# Crystals that contain antimony: identification of a crystal with a specified maximum atomic spin moment

One candidate at a time, PBE calculations in Quantum ESPRESSO are used to find which of 11 crystals that contain antimony reaches a maximum atomic spin moment of 1.088 μB, to within 0.100 μB. Earlier calculations give the density of states near the Fermi level of all candidates. They are collected in the following table.

```
candidate   structure  DOS within 0.2 eV of the Fermi level (states/eV per atom)
MnFeSb2O6          R3                                                        0.4
Ba2MnReSb4      I-4m2                                                        0.6
Mn2BiSb         P-6m2                                                        0.5
CrSb        NiAs type                                                        0.6
Ca2FeSbO6      P4/mmm                                                        0.3
LaMnSbO        P4/nmm                                                        0.6
Mn2FeCuSb2        R3m                                                        0.4
Mn2CoCuSb2        R3m                                                        0.3
MnFeSb2O6          Cm                                                        0.3
FeSb2            Pnnm                                                        0.8
La2CuRuSb4      P-4m2                                                        0.7
```

The selection was guided by earlier results for crystals that contain antimony, according to which those with a higher density of states near the Fermi level mostly have a smaller maximum atomic spin moment.

1. For Mn2BiSb, taken first, the maximum atomic spin moment is found to be 3.448 μB.
2. This is too high, so a crystal with a higher density of states near the Fermi level is taken next: FeSb2, with 0.8 states/eV per atom. It gives 1.153 μB.

With this result the search ends, since this crystal is the one being looked for.